### Finding the share of In replaced by Al that gives Ga3InSe4 (P3m1) a wanted lattice parameter c

We want the lattice parameter c of Ga3InSe4 (P3m1) to come to 16.14 Å, within 0.01 Å, by changing the share of In replaced by Al. Calculations with PBE+D3(BJ) in GPAW 26.7.0 show when it does. The choice is limited to 0, 33.3, 66.7 and 100 %, the only settings at which runs can be made.

At 66.7 %, the first result is 16.19 Å. This is above the target, but one point does not give a direction. A second run at 100 % gives 16.14 Å. This is within the tolerance, so the search stops here.